We sought the share of Zn replaced by Mg at which the effective electron mass of Zn2SiSnO6 (R3) reaches 0.308 mₑ to within 0.007 mₑ, using PBEsol calculations in VASP. Runs are available at 0, 25, 50, 75 and 100 % and at no other settings.

The first calculation, at 75 %, gave 0.329 mₑ.

The value is too high, and one point alone does not indicate the direction of the trend. A second run at 25 % gave 0.273 mₑ.

A straight line through the last two points reaches the target at about 56 %. The nearest available setting is 50 %, which gave 0.293 mₑ.

No setting met the tolerance. The target of 0.308 mₑ lies between the results for 50 % and 75 %, which are neighbouring settings, but neither result is close enough. The nearer of the two is 50 %, with 0.293 mₑ, and linear interpolation between them places the target at about 60 %.